**Finding the pressure for a set density in Co7Pd6Pt (P4/mmm)**

Runs with EAM in LAMMPS determine the pressure at which Co7Pd6Pt (P4/mmm) has a density of 11.900 g/cm³, within 0.040 g/cm³. Only the settings 0, 4, 8, 12 and 16 GPa are available for this search.

A first run at 16 GPa returns 12.092 g/cm³.

The value so far is too high. Since pressure raises the density, the search moves to 12 GPa, which gives 11.907 g/cm³.

This result is close enough to 11.900 g/cm³, and the search ends after two runs.